### Selecting a crystal from films with (010) faces by its ionisation energy

Which of 12 films with (010) faces has an ionisation energy of 4.6 eV, within 0.1 eV? I calculate the ionisation energy with PBE+D3 in SIESTA 5.4.2, one candidate at a time. The crystal structures used here had been relaxed beforehand with PBEsol.

The band gap of each candidate is known from earlier calculations and is listed below.

```
candidate        crystal structure    film  band gap (eV)
Ga2InSb2P(010)                Imm2   4.3 Å           0.32
Al2GaInSb4(010)                 Cm   4.4 Å           1.30
Al2Ga3As5(010)                  Cm   8.1 Å           1.10
SbPO4(010)                  P2_1/m  18.2 Å           3.56
Si2GeN4(010)                P2_1/m   5.9 Å           1.64
AlIn2SbAs2(010)               Imm2   8.6 Å           0.76
MgGeN2(010)                 Pna2_1   6.6 Å           2.10
Ga5InP6(010)                    Cm  17.5 Å           1.03
MgZn3SeS3(010)                  Cm   9.7 Å           2.90
LaBO3(010)                    Pnma   7.6 Å           3.65
Li2ZnGeO4(010)                C2/m   4.4 Å           1.62
GaIn2As2P(010)                Imm2   4.2 Å           1.11
```

The choice follows what earlier results show for films with (010) faces, namely that the ionisation energy tends to rise with the band gap.

1. My first run is for Ga5InP6(010), and the result is 5.2 eV.
2. Above the target. A crystal with a smaller band gap comes next, Ga2InSb2P(010) with 0.32 eV, giving 4.3 eV.
3. The straight line through the last two results crosses the target at a band gap near 0.56 eV. The nearest candidate still open is AlIn2SbAs2(010), with 0.76 eV, and its result is 4.6 eV.

This is the crystal I was looking for, so the search ends here.